Among 10 point defects in crystals that contain nickel, we look for a change in volume per atom of 1.485 %, within 0.070 %, by computing one candidate at a time with HISS in the unnamed code.

Earlier calculations provide the distance to the site's neighbours of each candidate, listed in the following table.

| candidate | crystal structure | defect | mean distance to neighbours (Å) |
|---|---|---|---|
| AlGa8Ni6 | R-3 | Zn-doped, cell of 30 atoms | 2.44 |
| Al3Ni2 | P-3m1 | Hg-doped, cell of 30 atoms | 2.73 |
| CaAl2Ni3 | P6/mmm | Ba-doped, cell of 36 atoms | 3.25 |
| NiSi2 | fluorite | Mn-doped, cell of 24 atoms | 2.40 |
| AlNi | CsCl type | Sc-doped, cell of 32 atoms | 2.68 |
| V3Ni | Pm-3n | Mo-doped, cell of 32 atoms | 2.70 |
| Ni4W | I4/m | Au-doped, cell of 30 atoms | 2.59 |
| HfNi2Si2 | I4/mmm | As-doped, cell of 45 atoms | 2.30 |
| Ga5Ni | I4/mcm | Mn-doped, cell of 24 atoms | 2.51 |
| Ni2Ge | P6_3/mmc | Pd-doped, cell of 36 atoms | 2.58 |

We select candidates using earlier results for point defects in crystals that contain nickel, in which a larger distance to the site's neighbours mostly accompanies a larger change in volume per atom.

The first candidate is Au-doped Ni4W, whose change in volume per atom comes out at 2.148 %.

The result lies above the target, which points to Zn-doped AlGa8Ni6 with its smaller distance to the site's neighbours of 2.44 Å. It yields 0.073 %.

A straight line through the last two results puts the target at a distance to the site's neighbours of about 2.54 Å. Of the remaining candidates, Mn-doped Ga5Ni comes closest (2.51 Å) and gives 0.671 %.

From a straight line through the two most recent results, the target corresponds to a distance to the site's neighbours of about 2.61 Å. The closest remaining crystal is Pd-doped Ni2Ge (2.58 Å), with a result of 1.529 %.

With this result inside the tolerance, the search identifies this crystal and concludes after four runs.